The density of Ca2TiSiO6 (Fm-3m) depends on the biaxial strain in the (001) plane. The aim is a value of 4.15 g/cm³, within 0.01 g/cm³. The runs use r2SCAN+D3(BJ) in the unnamed plane-wave code. Calculations are available only at 0, +1.5, +3 and +4.5 %.

The first run is at +1.5 %. It gives 4.07 g/cm³.
A result that is too low calls for a change of setting. The change is chosen because stretching a crystal usually lowers its density. 0 % is taken next. It yields 4.15 g/cm³.
The result matches the target of 4.15 g/cm³ within the tolerance. No further run is needed.